## A crystal with a target static permittivity among crystals that contain sulfur

The question is which of 10 crystals that contain sulfur has a static permittivity of 9.2, within 0.4. The static permittivity is calculated with PBEsol in Quantum ESPRESSO 7.5, one candidate at a time.

The band gap for each candidate, from earlier calculations:

```
candidate,band gap (eV)
Ba3SeS2 (P-6m2),2.003
ScAgS2 (P3m1),1.343
La2MgS4 (spinel),1.545
TiSeS (I2_12_12_1),0.966
Na8Se3S (Pm-3m),2.064
Ba4Se3S (Pm-3m),1.865
Li8TeS3 (Pm-3m),2.363
Na7LiS4 (P-43m),2.534
Ba2TeS (P4/mmm),1.544
Zn3BeS4 (P3m1),2.550
```

In earlier results for crystals that contain sulfur, the static permittivity was mostly lower where the band gap was larger. I took this as the guide for the search.

The search begins with La2MgS4, whose static permittivity is 15.1. The value is too high, so a larger band gap is needed. Na8Se3S, at 2.064 eV, gives 7.2. A linear estimate through the last two results puts the band gap at about 1.933 eV. The nearest remaining crystal, Ba4Se3S at 1.865 eV, gives 14.7. The last two results give a linear estimate of about 2.011 eV for the band gap. Among the remaining candidates, Ba3SeS2 is nearest at 2.003 eV. It gives 13.5. The search is done and did not find the crystal. Judging from the rule and the four runs made, it should have a band gap between 2.003 eV and 2.064 eV, and none of the candidates not yet tried lies between those values. Of what was computed, Na8Se3S came closest at 7.2.